We search 11 crystals of three elements for a minimum direct gap of 3.43 eV, within 0.10 eV, running RPBE+D3 in VASP on a single candidate at each step. The crystal structures come from a prior relaxation with PBE. The mean atomic mass of each candidate is already known and appears in the table below.

| candidate | mean atomic mass (u) |
|---|---|
| CaPbO2 (Pmma) | 69.8 |
| Mg2ZnO3 (Immm) | 27.0 |
| KAgBr2 (P4/mmm) | 76.7 |
| BeAu4O6 (R-3m) | 81.2 |
| LiGaO2 (P4/mmm) | 27.2 |
| Na2CO3 (P6_3/mmc) | 17.7 |
| BaCd2P2 (P-3m1) | 84.8 |
| Li3PSe4 (I-42m) | 46.0 |
| Si2GeN4 (P2_1/m) | 26.4 |
| KInTe2 (I4/mcm) | 102.3 |
| Mg2CdO3 (Immm) | 34.8 |

The search draws on earlier results for crystals of three elements, which show that a higher mean atomic mass mostly comes with a smaller minimum direct gap. The first candidate is KInTe2, with a minimum direct gap of 1.28 eV. Too low, so we turn to Li3PSe4, whose mean atomic mass of 46.0 u is lower. It gives 1.97 eV. To bring the result up toward the target, we choose a lower mean atomic mass: Na2CO3 with 17.7 u, giving 3.45 eV. This crystal is the one the search looks for, so the search ends here.